This search looks for the pressure at which the minimum direct gap of Li2Te (antifluorite) equals 3.14 eV, with a tolerance of 0.03 eV. The calculations are done with PBEsol in ABINIT. Results can be obtained at 0, 1.5, 3 and 4.5 GPa, but not at intermediate settings.

The search begins at 3 GPa, which gives 3.49 eV.

Since the value is too high and one run cannot indicate the direction, 4.5 GPa is tried next and gives 3.65 eV.

A linear estimate from the last two results puts the target near -0.3 GPa. The closest setting available, 0 GPa, gives 3.12 eV.

With the target at 3.14 eV, the result falls within the tolerance. The search therefore stops.